Zr2VWSe8 (single layer): work function as controlled by biaxial strain in its plane

The question addressed here is what biaxial strain in its plane gives Zr2VWSe8 (single layer) a work function of 5.185 eV, to within 0.008 eV. Each step is a calculation with PBEsol, carried out in VASP. The available settings are limited to 0, +1.2, +2.4 and +3.6 %.

Starting at 0 %, the value obtained is 5.095 eV.

An undershoot at the very first run, which used the outermost setting, leaves a single direction open. Moving one step in that direction, to +2.4 %, gives 5.189 eV. The value is accepted, being within the tolerance, and the search ends.